### Selection of crystals of two elements by density

The question addressed here is which of 11 crystals of two elements has a density of 4.32 g/cm³, within 0.20 g/cm³. The density is calculated for one candidate at a time with revPBE+D4 in the unnamed code. Each candidate's mean atomic mass has been determined previously and is shown below.

```
candidate    structure  mean atomic mass (u)
HfC          rock salt                    95
CdTe         rock salt                   120
SnSb         rock salt                   120
BaSi2        CdI2 type                    64
GaP        zinc blende                    50
ZnSe       zinc blende                    72
MnS        zinc blende                    43
CdS        zinc blende                    72
ScAs         rock salt                    60
AlRu         CsCl type                    64
SnSe         rock salt                    99
```

For crystals of two elements, the mean atomic mass and the density have been found to rise together in most cases, which informs the selection of the next candidate.

1. The first calculation concerns CdS and yields a density of 4.81 g/cm³.
2. The value lies above the target. The next candidate is therefore BaSi2, with a lower mean atomic mass of 64 u, and its calculation yields 4.31 g/cm³.

The result matches the target of 4.32 g/cm³, so this crystal is the one sought, found after two runs.